Tuning the shortest interatomic distance of SrTiO3 (cubic perovskite) by pressure

I want to find the pressure at which SrTiO3 (cubic perovskite) has a shortest interatomic distance of 1.943 Å, within 0.002 Å. For this, I run r2SCAN calculations in the unnamed code. My calculations are restricted to the settings -2, -1, 0, 0.3, 0.7, 1.5, 3, 5, 7.5 and 10 GPa, so I cannot evaluate any value in between.

I start at 0.3 GPa. The result is 1.953 Å. So far the value is too high. It is known that pressure usually brings the atoms closer together. I therefore choose 0.7 GPa as the next setting and obtain 1.952 Å. The linear estimate from the last two runs is about 4.30 GPa. The closest setting is 5 GPa. It gives 1.938 Å. I estimate the target at about 3.46 GPa with a straight line through the previous two runs. Running at 3 GPa, the nearest setting, I obtain 1.944 Å. With this the target is met, and I close the search after four runs.